Tuning the maximum zone-centre phonon frequency without LO shift of In6As5N (P31m) through the biaxial strain in the (10-10) plane

At which biaxial strain in the (10-10) plane does the maximum zone-centre phonon frequency without LO shift of In6As5N (P31m) come to 483.7 cm⁻¹, within 1.0 cm⁻¹? This is determined here by calculations with r2SCAN, carried out in the unnamed plane-wave code. Only the settings -1, -0.5, 0, +0.5 and +1 % were available for the runs.

Starting from +1 %, the first result is 471.5 cm⁻¹.

The opening run sat at one end of the available settings, and the value it produced was too low. The remaining candidates all lie on one side, so +0.5 % comes next. Its result is 477.5 cm⁻¹.

According to a straight line through the previous two runs, the target lies at about −0.02 %. At 0 %, the setting closest to this, the calculation gives 483.0 cm⁻¹.

Since this falls within the tolerance, the search is finished.